The goal is to find, among 8 crystals of space group R-3m, one with a net spin moment per atom of 0.5 μB to within 0.1 μB. We compute the net spin moment per atom candidate by candidate, using TPSS in VASP. These calculations start from structures relaxed earlier with another method, namely PBE.

Here is the density of states near the Fermi level for every candidate, taken from earlier calculations:

| candidate | DOS within 0.2 eV of the Fermi level (states/eV per atom) |
|---|---|
| Mn2CdFe4Sn | 1.189 |
| CoAg3 | 0.591 |
| Mn2GaAg4Si | 0.323 |
| Mn2CdFe4Ge | 1.246 |
| MgCuO2 | 0.804 |
| PrCuO2 | 1.114 |
| Mn2CdFe4Pb | 1.138 |
| TaVGe2 | 1.043 |

Because earlier results for crystals of space group R-3m show a higher density of states near the Fermi level mostly paired with a larger net spin moment per atom, the density of states near the Fermi level guides which candidate to try.

We start with MgCuO2, whose net spin moment per atom comes out as 0.2 μB.

This undershoots. The search turns to TaVGe2, whose density of states near the Fermi level is higher at 1.043 states/eV per atom. The result is 0.3 μB.

Below the target. Next is PrCuO2, whose density of states near the Fermi level is higher at 1.114 states/eV per atom, giving 0.5 μB.

Here we have it: this crystal is the one we wanted.